# Locating a prescribed minimum direct gap within crystals that contain germanium

Which of 13 crystals that contain germanium has a minimum direct gap of 4.08 eV, within 0.10 eV? The minimum direct gap is calculated with PBE in CP2K, one candidate at a time. The geometries had been relaxed with rev-vdW-DF2 before the present calculations. The candidates and their known mean atomic masses:

| candidate | structure | mean atomic mass (u) |
|---|---|---|
| GePb7O8 | Cm | 103.2 |
| GeSn5O6 | P4mm | 63.5 |
| GeF2 | fluorite | 36.9 |
| Ga2Ge2O5 | P-3m1 | 40.5 |
| SrGeS2 | Pmc2_1 | 56.1 |
| GeSnO2 | P4mm | 55.8 |
| Zn3GeO4 | R3m | 41.6 |
| ScGe2SbTe5 | P3m1 | 105.6 |
| YGe2SbTe5 | P3m1 | 110.4 |
| Ge2BiSbS5 | P3m1 | 70.7 |
| GeSb2Se4 | R3m | 90.3 |
| WSiGe2O8 | P3 | 40.4 |
| Ge3SnSe4 | Pm | 81.6 |

The search is guided by earlier results for crystals that contain germanium, in which a higher mean atomic mass mostly came with a smaller minimum direct gap. The calculation for ScGe2SbTe5 comes first and yields 0.42 eV. The result falls short of the target. Next comes GeF2, whose mean atomic mass is lower at 36.9 u. Result: 4.11 eV. This crystal is the one sought, and the search stops after two runs.